Which of 8 crystals that contain aluminium has a formation energy of −0.50 eV/atom, within 0.08 eV/atom? Candidates are calculated one at a time, using SevenNet-l3i5 in SevenNet 0.13.0.

Earlier calculations give the mean nearest-neighbour distance of each candidate:

| candidate | structure | mean nearest-neighbour distance (Å) |
|---|---|---|
| Zr3Hf3AlPb | R-3 | 2.8476 |
| TaAlCo2 | Heusler | 2.5787 |
| Sc2AlIn3N6 | P2/m | 2.2215 |
| TaAlPb2O6 | Amm2 | 2.1106 |
| AlIn6N7 | C2/m | 2.2264 |
| La2YAlO6 | Pm | 2.0531 |
| Al6As5P | P3m1 | 2.4510 |
| AlCuIrRu | P4mm | 2.5668 |

For crystals that contain aluminium, mean nearest-neighbour distance and formation energy tend to rise together. Earlier results show a larger mean nearest-neighbour distance mostly paired with a higher formation energy. This steers the choice.

First up: TaAlPb2O6, with a calculated formation energy of −2.20 eV/atom. This undershoots. The search turns to Al6As5P, whose mean nearest-neighbour distance is larger at 2.4510 Å. The result is −0.53 eV/atom. This is the crystal sought. The search ends.